# Search among crystals that contain sulfur for a target minimum direct gap

The minimum direct gap of 12 crystals that contain sulfur is calculated one by one with revPBE in Quantum ESPRESSO until one comes to 1.13 eV within 0.07 eV. Structures used here come from an earlier relaxation with PBE. The mean atomic mass is already known for each candidate:

```
candidate   structure  mean atomic mass (u)
LaLuS3         P2_1/m                 82.01
Ti2Pt2SeS7         Cm                 65.77
Ga2TeS2        I4_1md                 66.23
MgZn2S3          P3m1                 41.87
Pt2Sn2SeS7         Cm                 77.58
Y2ZrS2N2        P-6m2                 51.60
Mg2Zn4SeS5       P3m1                 45.78
Mg2Hg4SeS5       P3m1                 90.85
Pb2SeS           R-3m                131.36
Hf2Pt2SeS7         Cm                 87.54
CdPbS2            R3m                 95.93
ZnS            P6_3mc                 48.72
```

The candidates are crystals that contain sulfur. Earlier results for crystals that contain sulfur indicate that a higher mean atomic mass mostly comes with a smaller minimum direct gap, and this guides which candidate is tried.

1. A first calculation for Mg2Zn4SeS5 yields 1.90 eV.
2. The next candidate, Pt2Sn2SeS7, has a higher mean atomic mass of 77.58 u and gives 1.17 eV.

The value lies within the tolerance, so this crystal is the answer to the search.